Among 8 point defects in crystals that contain tungsten, one with a defect formation energy of 3.311 eV within 0.200 eV is sought. Candidates are calculated one after the other with LDA using the unnamed code. The maximum shift of a host atom of each candidate is known from earlier calculations and is listed in the following table.

\begin{tabular}{lrrr}
\hline
candidate & crystal structure & defect & max. shift of a host atom (Å) \\
\hline
WMoN2 & P3m1 & Mo-on-W antisite, cell of 36 atoms & 0.020 \\
WMoSi4 & Cmmm & W vacancy, cell of 47 atoms & 0.070 \\
WSi2 & I4/mmm & C interstitial, cell of 28 atoms & 0.234 \\
W3Mo5N8 & Pm & W-on-Mo antisite (site 2 of 5), cell of 32 atoms & 0.010 \\
WB & I4\_1/amd & B vacancy, cell of 31 atoms & 0.038 \\
Ta2W2CN3 & Cmm2 & C vacancy, cell of 31 atoms & 0.043 \\
NaInW2O8 & P2 & W vacancy (4-fold site), cell of 23 atoms & 1.187 \\
Ti2NbWO8 & Pm & Ti vacancy (site 1 of 2), cell of 23 atoms & 0.252 \\
\hline
\end{tabular}

Earlier results for point defects in crystals that contain tungsten show that those with a larger maximum shift of a host atom mostly also have a higher defect formation energy. This tendency guides the choice of candidates here.

The first candidate is the C interstitial in WSi2, with a defect formation energy of 4.565 eV. Since the result exceeds the target, the next candidate is chosen with a smaller maximum shift of a host atom. This is the W vacancy in WMoSi4, with a maximum shift of a host atom of 0.070 Å, and its calculation yields 3.315 eV. The result matches the target of 3.311 eV within the tolerance, so this crystal is identified as the one sought.